**Finding the strain along [110] under uniaxial stress that gives K (bcc) the wanted uniaxial stress**

This section looks for the strain along [110] under uniaxial stress that brings the uniaxial stress of K (bcc) to -0.062 GPa within 0.007 GPa. Each run is a MACE-MPA-0 calculation in MACE 0.3.16. The available settings are -2, -1, +1 and +2 %. Nothing in between can be computed.

At -1 %, our first calculation gives -0.034 GPa. The result so far is too high. Since more stretching needs more tensile stress, the next run uses -2 %, which gives -0.061 GPa. This is within the tolerance of the target, so the search stops here.